We look for a crystal with a maximum zone-centre phonon frequency without LO shift of 219 cm⁻¹ within 10 cm⁻¹ among 12 crystals that contain iodine. Each candidate gets its own PBEsol calculation in Quantum ESPRESSO 7.5. Earlier calculations give the volume per atom of each candidate, as the following table lists.

| candidate | structure | volume per atom (Å³) |
|---|---|---|
| BaSrPI | R3m | 35.946 |
| Cd2PI | P3m1 | 31.023 |
| SrIF | P4/nmm | 26.202 |
| SrLi4Se2I2 | P4/mmm | 27.412 |
| Tl2IBr | P4/mmm | 38.223 |
| CsRbIBr | P4/mmm | 48.543 |
| KTlI2 | P-3m1 | 41.904 |
| Hg2AsI | R3m | 33.373 |
| Na2IBr | P4/mmm | 29.754 |
| Li6I3N | P-3m1 | 19.270 |
| CsI | rock salt | 55.607 |
| Cd2PI | R3m | 30.947 |

To choose candidates, we use a trend from earlier results: among crystals that contain iodine, a larger volume per atom mostly comes with a lower maximum zone-centre phonon frequency without LO shift.

1. A first calculation for CsRbIBr yields 85 cm⁻¹.
2. Since the value is too low, we choose KTlI2, with a smaller volume per atom of 41.904 Å³, and obtain 114 cm⁻¹.
3. We need a smaller volume per atom and take BaSrPI, with 35.946 Å³. It returns 217 cm⁻¹.

This meets the target 219 cm⁻¹, so this crystal is the one we look for. The search ends after three runs.